At what biaxial strain in the (10-10) plane does the band gap of Li2WGeO6 (R-3) come to 4.138 eV within 0.020 eV? I determined this with HSE06@PBE calculations in GPAW 26.7.0. I used structures relaxed with PBE as input for these calculations. The available runs cover 0, +1.2, +2.4 and +3.6 % and nothing in between.

At 0 % the result is 4.270 eV.

My first run used a setting at one end of the available range, and the value came out too high. That left only the settings on one side. I ran +1.2 % next, and it gave 4.144 eV. With 4.144 eV at +1.2 %, the target is met after two runs.